# Finding a crystal with a chosen band gap among crystals that contain zinc

Out of 10 crystals that contain zinc, I looked for one with a band gap of 1.713 eV, within 0.200 eV. Each candidate was calculated in turn using G0W0@PBE in VASP. Before these calculations, the structures were relaxed using a different method, PBEsol. The following table lists the known mean atomic mass of each candidate.

```
candidate         mean atomic mass (u)
ZnSiO3 (R32)                     28.29
ZnBeSe2 (P3m1)                   58.08
ZnBeHgTe3 (P3m1)                109.63
ZnSe (P6_222)                    72.18
KZnAs (P-6m2)                    59.80
MgZnSi2N4 (P3m1)                 25.24
Zn2CdSe3 (P3m1)                  80.01
MgZnO2 (P-4m2)                   30.42
ZnS (wurtzite)                   48.72
ZnF2 (rutile)                    34.46
```

Among crystals that contain zinc, previous results show that the band gap is mostly smaller where the mean atomic mass is higher, so the choice was guided by the mean atomic mass.

The first candidate is ZnSiO3, and its band gap comes out as 5.514 eV.

The value is above the target, so the next candidate has a higher mean atomic mass. This is Zn2CdSe3 (80.01 u), which gives 1.668 eV.

This lies close enough to the target of 1.713 eV, so the search ended with this crystal after two runs.